Question: at what strain along [1-100] under uniaxial stress is the Sommerfeld coefficient of Co (hcp) equal to 13.16 mJ/(K²·mol of atoms), within 0.01 mJ/(K²·mol of atoms)? Method: PBEsol+DMFT calculations with w2dynamics. The structures used here come from an earlier relaxation with PBEsol, a different method. DMFT describes the paramagnet at 600 K. Only the settings -2, -1, 0, +1 and +2 % are available for runs.

The search begins at 0 %, which gives 12.84 mJ/(K²·mol of atoms).

Too low. To learn which way to move, we run a second time at +2 % and get 13.20 mJ/(K²·mol of atoms).

The runs at 0 % and +2 % lie on either side of the target, so we go to +1 % between them and get 13.17 mJ/(K²·mol of atoms).

That is close enough to 13.16 mJ/(K²·mol of atoms), so we stop.